### Finding the biaxial strain in the (001) plane that gives ZrSnPb2O6 (Pmm2) a chosen mean nearest-neighbour distance

Suppose we need the mean nearest-neighbour distance of ZrSnPb2O6 (Pmm2) to be 2.1213 Å, to within 0.0008 Å. At which biaxial strain in the (001) plane does that happen? Calculations with WC in SIESTA can tell us. Before you choose, check which settings are available. The calculations exist only for -1, 0, +1 and +2 %.

Starting at +1 %, the result is 2.1319 Å. So far the value is too high. Since stretching a crystal usually moves its atoms apart, the next setting should lie on the side this points to, so we try -1 %. It gives 2.1216 Å. That is within the tolerance of the target, so the search is finished.